The search looks among 9 films that contain germanium for one with a minimum direct gap of 0.79 eV, to within 0.05 eV. Candidates are calculated one after the other with PBE in GPAW. The candidates and their mean nearest-neighbour distance, as found in earlier calculations, are as follows.

```
candidate          crystal structure   film  mean nearest-neighbour distance (Å)
Ge2N2O(110)                     Imm2  5.9 Å                                1.790
Ge2SnTe2Se(11-20)               P3m1  8.5 Å                                2.741
Ge4SnC(11-20)                   P3m1  3.9 Å                                2.245
Ge2SnTeSe2(11-20)               P3m1  4.1 Å                                2.674
GePbSe2(110)                  P4/mmm  9.0 Å                                2.848
ZnGeAs2(110)                   I-42d  8.1 Å                                2.440
GeSn2C(11-20)                   P3m1  7.9 Å                                2.291
SiGeO4(001)                   P2_1/c  7.0 Å                                1.718
Ge2SiN4(010)                  P2_1/m  6.1 Å                                1.746
```

For films that contain germanium, earlier results suggest that the minimum direct gap is mostly smaller where the mean nearest-neighbour distance is larger. The choice of candidates follows this trend. The first candidate is ZnGeAs2(110), with a minimum direct gap of 0.88 eV. To bring the value down, a crystal with a larger mean nearest-neighbour distance is chosen: Ge2SnTe2Se(11-20), at 2.741 Å. It gives 0.86 eV. Since the value is too high, the search turns to a larger mean nearest-neighbour distance, choosing GePbSe2(110) (2.848 Å). It gives 0.51 eV. The search ended without a match. Judging by the results so far and the rule that guided the search, the wanted crystal should have a mean nearest-neighbour distance between 2.741 Å and 2.848 Å, but none of the untried candidates falls in that range. The closest result was that of Ge2SnTe2Se(11-20), at 0.86 eV.